The mean nearest-neighbour distance of Co2NiPdGe4 (Pm) should come to 2.3580 Å, give or take 0.0005 Å. We vary the biaxial strain in the (001) plane and compute the mean nearest-neighbour distance with PBEsol in SIESTA 5.4.2. Calculations exist for -0.75, 0, +0.75 and +1.5 % and for no other settings.

A first calculation at 0 % returns 2.3546 Å. The current value is too low, and stretching a crystal usually moves its atoms apart. We therefore try +1.5 % and get 2.3614 Å.

From the last two runs, a straight line hits the target at roughly +0.75 %. At +0.75 %, the closest setting, the result is 2.3582 Å. The value is close enough. The search ends after three runs.

Here are all the runs, in the order they were carried out.

```json
[
  {"strain (%)": 0, "mean nearest-neighbour distance (Å)": 2.3546},
  {"strain (%)": 1.5, "mean nearest-neighbour distance (Å)": 2.3614},
  {"strain (%)": 0.75, "mean nearest-neighbour distance (Å)": 2.3582}
]
```